The question addressed here is what thickness of a film with (001) faces gives MoGe2 (I4/mmm) a mean nearest-neighbour distance of 2.614 Å, allowing a deviation of 0.002 Å. It is answered by calculations with PBEsol in GPAW. Results can be obtained at 4.1, 8.2, 12.3 and 16.4 Å, but not at intermediate or further settings.

Starting at 16.4 Å, the calculation returns 2.659 Å. The value from the first run, taken at an end of the range, was too high. Since the search cannot go further in that direction, it proceeds to 8.2 Å, where the value is 2.649 Å. Continuing beyond the last setting to 4.1 Å gives 2.613 Å, as the previous step had not gone far enough. This value meets the target within the tolerance, and the search is therefore complete.